# Target minimum direct gap in crystals that contain gallium

We calculate the minimum direct gap of 11 crystals that contain gallium one after the other with HSE06 in the unnamed plane-wave code, until a value lies within 0.2 eV of 5.3 eV. All calculations used structures relaxed beforehand with PBEsol. Already available is the mean atomic mass of every candidate, as shown below.

| candidate | structure | mean atomic mass (u) |
|---|---|---|
| Sc2AlGa2N5 | I-4m2 | 32.64 |
| ScAlGa2O6 | Cm | 30.74 |
| Y2AlGa2N5 | I-4m2 | 41.43 |
| Al2Ga2SbAs3 | Amm2 | 67.49 |
| Sc5GaN6 | C2/m | 31.55 |
| AlGaO3 | R-3 | 28.94 |
| GaIn2P3 | Imm2 | 65.38 |
| GaIn4As5 | R3m | 90.36 |
| MgGaInO4 | R3m | 38.98 |
| Ga2InAs3 | Imm2 | 79.84 |
| ScGaN2 | R-3m | 35.67 |

Within crystals that contain gallium, earlier results link a higher mean atomic mass to a smaller minimum direct gap in most cases. Candidates are chosen with this in mind.

The search begins with Sc5GaN6, which gives 1.5 eV. That is too low, so a crystal with a lower mean atomic mass comes next: AlGaO3, with a mean atomic mass of 28.94 u. It gives 6.1 eV. The result exceeds the target. Moving to a higher mean atomic mass, we take ScAlGa2O6 (30.74 u), which gives 5.2 eV. This crystal meets the target of 5.3 eV, and the search stops here.